## Finding the biaxial strain in the (0001) plane at which MgSiO3 (R-3) reaches a given volume per atom

The task is to determine at which biaxial strain in the (0001) plane the volume per atom of MgSiO3 (R-3) comes to 9.404 Å³ within 0.040 Å³. Each run is a PBE calculation in SIESTA. In this exercise the calculations can be carried out only at the settings -3, -1.5, 0, +1.5 and +3 %, so the answer must be chosen from among these values.

We begin at 0 % and obtain 9.168 Å³. So far the value is too low. Since stretching a crystal usually gives it more volume, the next setting should lie on the side that corrects this, and we therefore try +1.5 %, which gives 9.392 Å³. The run at +1.5 % gives 9.392 Å³, which is close enough to 9.404 Å³, so the search ends after two runs.